The goal is a density of 13.293 g/cm³, within 0.300 g/cm³. There are 11 crystals that contain nitrogen to choose from, and each is calculated with PET-OMat-S in UPET only when needed. Each candidate's mean atomic mass is given below. It does not need to be calculated:

```
candidate   structure  mean atomic mass (u)
Ga5InSb5N        Pmm2                    91
AlFe6AsN2       I-42m                    46
Sc2AlInN4          C2                    36
Ta4CrRu3N4       I4mm                    95
Y2AlN3           Immm                    41
Ta4WN5          P-6m2                    98
Ti3V3C2N4        C2/m                    31
YAlInN3          P4mm                    45
Al2GaP2N         P3m1                    33
Zr2NbN3          Cmmm                    53
HfSi5N8           I-4                    31
```

For crystals that contain nitrogen, the mean atomic mass and the density mostly rise together in earlier results, with a higher mean atomic mass going with a higher density. The choice below follows this. As a first candidate, Ti3V3C2N4 gives 5.554 g/cm³. Too low. A higher mean atomic mass is needed, so Ga5InSb5N (91 u) is next, giving 5.535 g/cm³. The result for Ga5InSb5N moved away from the target, against the rule of thumb, so mean atomic mass is not all that counts. The search goes on. Since the result is too low, we pick a crystal with a higher mean atomic mass, namely Ta4WN5 (98 u), and get 14.956 g/cm³. A straight line through the last two results puts the target at a mean atomic mass of about 97 u. Among the candidates left, Ta4CrRu3N4 comes nearest (95 u), and it gives 13.107 g/cm³. The search among the candidates therefore ends with this crystal, whose result lies within the tolerance.